To find which of 12 crystals that contain germanium came to a density of 4.1 g/cm³, within 0.2 g/cm³, candidates were calculated singly in UPET with PET-OMat-S.

The mean atomic mass was already known for each candidate and is listed below.

| candidate | mean atomic mass (u) |
|---|---|
| Ti4TaSiGe6 (P2) | 69.7 |
| VWSi2Ge2 (Amm2) | 72.7 |
| NaYGe2O6 (P4/mmm) | 35.3 |
| Be3GeC2 (P6_3/mmc) | 20.6 |
| HfNiSi2Ge2 (F222) | 73.1 |
| Zn2FeRu3Ge2 (I4mm) | 79.4 |
| Pd2SiGe (P2_1/c) | 78.4 |
| LaMnCoGe2 (I-4m2) | 79.6 |
| GaGe (zinc blende) | 71.2 |
| Zn2GeSnAs4 (I-42m) | 77.7 |
| Cu4SiGeS6 (P1) | 45.6 |
| SiGe2 (P-3m1) | 57.8 |

The search was guided by a trend seen earlier for crystals that contain germanium: where the mean atomic mass was higher, the density was mostly higher as well.

First, LaMnCoGe2 was taken, giving a density of 7.3 g/cm³. Since the value exceeded the target, the next candidate was Cu4SiGeS6, with a lower mean atomic mass of 45.6 u. Its result was 4.1 g/cm³. This crystal matched the target of 4.1 g/cm³, and the search was ended after two runs.